## GaInS3 (Cmc2_1): setting the band gap by means of strain along [100] under uniaxial stress

Calculations with HSE06+D3(BJ) in the unnamed code are carried out at several settings of strain along [100] under uniaxial stress in order to determine where the band gap of GaInS3 (Cmc2_1) reaches 2.944 eV, within 0.006 eV. Calculations are available only at the following settings: -3, -2, -1 and 0 %.

A first calculation is carried out at 0 %. It gives 2.856 eV. With the first run placed at the limit of the range and its value below the target, the choice of direction is fixed. The workflow proceeds to −1 %, for which the result is 2.904 eV.

A linear estimate based on the last two results places the target near −1.8 %. The run is made at the closest available setting, −2 %, and yields 2.943 eV. As this lies within the tolerance, the search terminates here.